For GaInSbAs (Pmm2), the task is to find the biaxial strain in the (001) plane at which the density comes to 5.501 g/cm³, give or take 0.008 g/cm³. The runs were done with PET-OMAD-S in UPET 0.3.1. Keep in mind that we can only run the calculations at -1.5, -0.75, 0, +0.75 and +1.5 %, so the answer has to be one of those settings.

At 0 %, the starting point, the result is 5.579 g/cm³.

The current result is too high, and stretching a crystal usually lowers its density. Putting those two together, the next setting to try was +0.75 %. It gave 5.541 g/cm³.

The last two points, joined by a straight line, hit the target at about +1.54 %. The nearest setting to that is +1.5 %, which comes out at 5.504 g/cm³.

This result is within the tolerance, which ends the search.